The task is to find the biaxial strain in the (001) plane that brings the strain normal to the plane of FeNi5Pt2 (P4/mmm) to 0.6 %, within 0.1 %. Each run is a PET-OMat-S calculation in UPET 0.3.1. Only the settings -1.5, -0.75, +0.75 and +1.5 % are open to us.

The first run, at +1.5 %, gives −1.6 %. At this point the value is too low. A known fact helps here: a crystal that is stretched in a plane usually gets thinner across it. It points the search toward −0.75 %. The value for −0.75 % is 0.6 %. The target was 0.6 %. This result lies within the tolerance, so we stop after two runs.